Candidates for a given effective electron mass among crystals that contain gallium

The question addressed is which of 15 crystals that contain gallium has an effective electron mass of 0.380 mₑ, within 0.020 mₑ. The effective electron mass is calculated one candidate at a time with revPBE in GPAW. The following table lists the band gap of the candidates, taken from earlier calculations.

```json
[
  {"candidate": "Al3GaSb3As (R3m)", "band gap (eV)": 0.3},
  {"candidate": "LuAl2GaO6 (R3)", "band gap (eV)": 3.5},
  {"candidate": "Al2GaInO6 (R3)", "band gap (eV)": 2.9},
  {"candidate": "GaBP2 (P3m1)", "band gap (eV)": 0.4},
  {"candidate": "YAl2GaO6 (R3)", "band gap (eV)": 3.9},
  {"candidate": "ScGaIn2O6 (R3)", "band gap (eV)": 2.3},
  {"candidate": "GaP (zinc blende)", "band gap (eV)": 1.4},
  {"candidate": "GaInO3 (R3c)", "band gap (eV)": 1.4},
  {"candidate": "ScAlGaN3 (Imm2)", "band gap (eV)": 1.7},
  {"candidate": "ScAl2GaN4 (P3m1)", "band gap (eV)": 2.9},
  {"candidate": "AlGaInP3 (Imm2)", "band gap (eV)": 1.3},
  {"candidate": "AlGa2B3P3N3 (P31m)", "band gap (eV)": 0.7},
  {"candidate": "ScAl2GaO6 (R3)", "band gap (eV)": 4.1},
  {"candidate": "NaGaF4 (I-4m2)", "band gap (eV)": 4.4},
  {"candidate": "YAlGaN3 (Imm2)", "band gap (eV)": 1.3}
]
```

Among crystals that contain gallium, a larger band gap has mostly been found together with a larger effective electron mass in earlier results. The choice of the next candidate is guided by this.

A first calculation was made for GaP, giving 0.093 mₑ. To bring the result up, a candidate with a larger band gap is needed. The next calculation is for YAl2GaO6, with a band gap of 3.9 eV, and gives 0.378 mₑ. The target of 0.380 mₑ is met by this crystal, so the search is ended here.